### Finding a target Debye temperature among crystals of two elements

Which of 11 crystals of two elements has a Debye temperature of 765 K, within 10 K? The Debye temperature is calculated with SevenNet-l3i5 in SevenNet, one candidate at a time. The mean atomic mass of each candidate is already known. The table lists it.

| candidate | structure | mean atomic mass (u) |
|---|---|---|
| LuAu | CsCl type | 186.0 |
| SiGe | zinc blende | 50.4 |
| Cr3B2 | P4/mbm | 35.5 |
| FeSi2 | P4/mmm | 37.3 |
| Ni4Ir5 | I4/mmm | 132.9 |
| SiGe2 | Pmn2_1 | 57.8 |
| FeGe2 | P4/mmm | 67.0 |
| AgMo | WC type | 101.9 |
| MnSi | CsCl type | 41.5 |
| Nb2C | CdI2 type | 65.9 |
| CrNi4 | I4/m | 57.4 |

In earlier results for crystals of two elements, the mean atomic mass and the Debye temperature mostly move in opposite directions. A higher mean atomic mass thus points to a lower Debye temperature. This guides the choice.

1. For LuAu, the first candidate, the Debye temperature is 148 K.
2. Since the result is too low, FeSi2 comes next. Its mean atomic mass of 37.3 u is lower. The calculation gives 510 K.
3. The value falls short of the target. A lower mean atomic mass is called for. Cr3B2 has 35.5 u and gives 758 K.

The crystal matches the target within the tolerance. The search ends.